## Finding the biaxial strain in the (10-10) plane at which Si3Ge3N8 (R3) attains a chosen band gap

Using PBE in VASP, I searched for the biaxial strain in the (10-10) plane at which the calculated band gap of Si3Ge3N8 (R3) equals 3.178 eV to within 0.008 eV. I took the crystal structures from earlier relaxations performed with PBEsol. Calculations can be carried out only at the following settings: -2.4, -1.6, -0.8 and 0 %.

The initial calculation at 0 % resulted in 3.094 eV. My first run, at an end of the range of settings, fell short of the target. With every remaining setting on one side of it, I continued with -1.6 % and obtained 3.230 eV. From a linear estimate through the last two points, the target should lie at roughly -0.99 %. I chose -0.8 % as the nearest available setting, which gave 3.174 eV. The result agrees with the target within the tolerance, and the search was complete after three runs.